Selecting from crystals with the spinel structure by formation energy

Which of the 9 crystals with the spinel structure has a formation energy of -0.804 eV/atom, within 0.060 eV/atom? We calculate the formation energy of one candidate after another with PBEsol in CP2K.

What we know beforehand is the mean atomic mass of every candidate, listed here:

```
candidate  mean atomic mass (u)
CaTi2S4                    37.7
Ni2CuTe4                   98.8
ZnIn2O4                    51.3
Fe2HgS4                    62.9
MnGa2O4                    36.9
V2HgS4                     61.5
CaY2Se4                    76.3
Na2MoO4                    29.4
LiTi2Te4                   87.6
```

Within crystals with the spinel structure, those with a higher mean atomic mass have in earlier results mostly shown a higher formation energy, so the mean atomic mass serves as a guide when choosing among the candidates.

1. The first candidate is MnGa2O4, whose formation energy comes out at -1.808 eV/atom.
2. The result is too low, so we pick CaY2Se4, which has a higher mean atomic mass of 76.3 u. Its calculation gives -1.863 eV/atom.
3. With CaY2Se4, the value moved away from the target instead of towards it, which shows that the mean atomic mass is not the only factor. We continue the search. Since the result is below the target, we turn to a crystal with a higher mean atomic mass, namely Ni2CuTe4 (98.8 u). It gives -0.099 eV/atom.
4. The linear estimate from the last two results is a mean atomic mass of roughly 89.8 u. Among those left, LiTi2Te4, at 87.6 u, is nearest, and its calculation gives -0.804 eV/atom.

This is the crystal we were looking for, so the search ends here after four runs.